Which of the crystals of space group C2/m that contain nickel reaches the wanted formation energy

The aim here is to find which of 10 crystals of space group C2/m that contain nickel has a formation energy of −0.285 eV/atom within 0.010 eV/atom, calculating the formation energy with PBE in VASP for one candidate at a time.

The table below lists the mean nearest-neighbour distance of each candidate, as known from earlier calculations.

| candidate | mean nearest-neighbour distance (Å) |
|---|---|
| CoNiRu2Si8 | 2.330 |
| TiNi4W | 2.557 |
| NiPtRu2 | 2.620 |
| Ni3Pd | 2.498 |
| Ga4Ni3 | 2.437 |
| MnFe2CoNi8 | 2.489 |
| Ni3Sn2Sb2 | 2.595 |
| FeNi2B3 | 1.957 |
| CoNi2Pd | 2.514 |
| Ni3Bi4 | 2.737 |

Among crystals of space group C2/m that contain nickel, a larger mean nearest-neighbour distance has mostly gone along with a higher formation energy in earlier results, which served as a guide in this search.

The search begins with NiPtRu2, which gives a formation energy of 0.092 eV/atom. Since the result lies above the target, the next candidate has a smaller mean nearest-neighbour distance. It is CoNiRu2Si8, at 2.330 Å, and it gives −0.367 eV/atom. A linear estimate based on the last two results suggests a mean nearest-neighbour distance of about 2.382 Å. The nearest remaining candidate is Ga4Ni3, at 2.437 Å, with a result of −0.288 eV/atom. This is the crystal the search was looking for, so no further candidates were examined.